TaW3Se8 (Pmm2), density. Want 8.5 g/cm³, within 0.1 g/cm³. Will scan share of W replaced by Mo. r2SCAN+D3(BJ) calculations in VASP. The available settings are 0, 33.3, 66.7 and 100 %. Nothing in between can be run.

First run at 100 %: 7.3 g/cm³. The value from the first run was too low. That run was already at an end of the available settings. So the search moves to the one side left. Next is 66.7 %, with 7.9 g/cm³. From a straight line through the last two results: about 33 %. Nearest setting, 33.3 %, gives 8.5 g/cm³. The result is within the tolerance. The search is finished after three runs.